Which of 13 crystals of space group P4/nmm has a maximum zone-centre phonon frequency without LO shift of 402.40 cm⁻¹, within 20.00 cm⁻¹? The maximum zone-centre phonon frequency without LO shift is calculated with PBE in VASP 6.6.1, one candidate at a time. The table gives the mean nearest-neighbour distance of every candidate from earlier calculations.

```
candidate  mean nearest-neighbour distance (Å)
LaCuTeO                                 2.5371
KMgBi                                   3.2457
BaBrF                                   2.9392
BaZnNF                                  2.3904
ZnHgSb                                  2.9531
CoCu                                    2.4739
LiBeP                                   2.3441
ZrS                                     2.6204
BaClF                                   2.8604
LiScCoH5                                1.7204
BaIF                                    3.0093
SrBrF                                   2.7775
NaZnAs                                  2.7652
```

The choice is guided by earlier results for crystals of space group P4/nmm: a larger mean nearest-neighbour distance usually comes with a lower maximum zone-centre phonon frequency without LO shift.

For NaZnAs, the first candidate, the maximum zone-centre phonon frequency without LO shift is 217.44 cm⁻¹. The value falls short of the target, so the next candidate has a smaller mean nearest-neighbour distance. ZrS, at 2.6204 Å, gives 287.54 cm⁻¹. Following a linear estimate, the target should lie at a mean nearest-neighbour distance of about 2.3831 Å. No remaining crystal is closer to this than BaZnNF, at 2.3904 Å. Its result is 400.53 cm⁻¹. The result is within the tolerance. This crystal is the one sought, found after three runs.